## Matching a wanted band gap among crystals of space group Pnma

Here the question is which crystal among 12 crystals of space group Pnma reaches a band gap of 7.1 eV, within 0.2 eV. We calculate the band gap candidate by candidate with HSE06@PBE in GPAW. All calculations start from structures that were relaxed with r2SCAN in a previous step.

For each candidate we already know the mean atomic mass, as listed below.

| candidate | mean atomic mass (u) |
|---|---|
| LaYO3 | 55.2 |
| CaCO3 | 20.0 |
| Mg2SiO4 | 20.1 |
| KBaI3 | 111.4 |
| BaH2 | 46.4 |
| CaInBr3 | 78.9 |
| KPbBr3 | 97.2 |
| LiTaO3 | 47.2 |
| KTaO3 | 53.6 |
| BiSeCl | 107.8 |
| NaZnF3 | 29.1 |
| Cs2O | 93.9 |

Since earlier results for crystals of space group Pnma show that those with a higher mean atomic mass mostly have a smaller band gap, we let the mean atomic mass guide our choice.

The first candidate is NaZnF3, and the calculation gives 6.4 eV.

Since we are below the target, the next candidate should have a lower mean atomic mass. We choose CaCO3, whose mean atomic mass is 20.0 u, and get 7.0 eV.

This matches the target of 7.1 eV, so the search stops after two runs.